**Adjustment of share of Sn replaced by Ga to reach a target lattice parameter b in SiSn (Cm)**

The question considered here is the share of Sn replaced by Ga at which SiSn (Cm) attains a lattice parameter b of 4.1635 Å, with a tolerance of 0.0090 Å. Calculations with r2SCAN, carried out in the unnamed plane-wave code, are used to answer it. Calculations are available only at 0, 6.25, 12.5 and 25 %.

The search begins at 25 %, where the result is 4.0407 Å. A value that is too low at the very edge of the range leaves only one direction open. Accordingly, 6.25 % is tried next, with a result of 4.1631 Å. The target of 4.1635 Å is thus reached at 6.25 %, where the calculation gives 4.1631 Å.